Task: among 10 crystals of space group R3m, find one with a band gap of 2.1 eV to within 0.1 eV. Candidates are calculated one after another with PBE in SIESTA. Before these calculations, all structures had been relaxed with PBEsol.

Known mean atomic mass values for the candidates:

```json
[
  {"candidate": "TaVCN", "mean atomic mass (u)": 64},
  {"candidate": "Zn5TeSe2S2", "mean atomic mass (u)": 68},
  {"candidate": "YSc2GaN4", "mean atomic mass (u)": 38},
  {"candidate": "FeCuTeSe", "mean atomic mass (u)": 81},
  {"candidate": "MgGaInO4", "mean atomic mass (u)": 39},
  {"candidate": "CdHgSeS", "mean atomic mass (u)": 106},
  {"candidate": "AlGa2In2As5", "mean atomic mass (u)": 77},
  {"candidate": "MnPbTeS", "mean atomic mass (u)": 105},
  {"candidate": "Zn3Cd2SeS4", "mean atomic mass (u)": 63},
  {"candidate": "Al2O3", "mean atomic mass (u)": 20}
]
```

Earlier work on crystals of space group R3m suggests a rule of thumb: where the mean atomic mass is higher, the band gap is mostly smaller. We follow it here.

1. AlGa2In2As5 goes first and gives 0.0 eV.
2. Below target. Next is MgGaInO4, with a lower mean atomic mass (39 u). Result: 2.1 eV.

That settles it: this is the crystal we were looking for.